### Search over biaxial strain in the (0001) plane for a target band gap of GaIn3Se3S (P3m1)

Target: a band gap of 1.18 eV (within 0.02 eV) for GaIn3Se3S (P3m1). The biaxial strain in the (0001) plane is varied and each setting is calculated with GLLB-SC in GPAW. The crystal structures were relaxed beforehand with PBE+D3(BJ). The entries for this crystal cover -1, -0.5, 0, +0.5 and +1 % and no other settings.

The first run, at 0 %, gives 1.07 eV. Below target, direction unknown: a run at -1 % gives 1.31 eV. A linear estimate through the last two points gives about -0.46 %, so the next run is at -0.5 %. It yields 1.19 eV. This is within the tolerance of the target, and the search ends after three runs.